Quantum ESPRESSO 7.5 calculations with PBEsol guide the search. The target is a volume per atom of 18.46 Å³ for GaBAs2 (R3m), within 0.03 Å³. We vary the biaxial strain in the (0001) plane. We restrict the search to the settings we can compute, which are 0, +0.8, +1.6 and +2.4 %.

The search starts at 0 %, with a result of 17.98 Å³. Our current result is too low. Because stretching a crystal usually gives it more volume, we choose +1.6 % next. That run gives 18.45 Å³. This meets the target of 18.46 Å³. The search ends.